Target: a band gap of 2.39 eV for SnPbO2 (single layer), within 0.02 eV. The setting varied is biaxial strain in its plane, and each run uses PBE in VASP. No settings other than 0, +1, +2 and +4 % are available for calculation.

First run: 2.30 eV at +1 %. The value is too low. With only one run the direction is unknown, so a second run follows at 0 %, giving 2.40 eV. The result is close enough to the target, and no further runs are needed. Between the runs, exactly 2.39 eV corresponds to about +0.10 % by interpolation.